For CdHgSeS (P3m1), the strain along [11-20] under uniaxial stress giving a volume per atom of 28.530 Å³ within 0.010 Å³ is located with PBE calculations in VASP. Runs are restricted to -1.5, -0.75, 0, +0.75 and +1.5 %, and no other settings can be used.

Starting at 0 %, the result is 28.417 Å³. It is known that stretching a crystal usually gives it more volume. With the current value too low, +1.5 % was therefore chosen next, and 28.534 Å³ was obtained. This result lies within the tolerance of the target value, so no further runs were made. From interpolation between the runs, about +1.449 % would give exactly 28.530 Å³.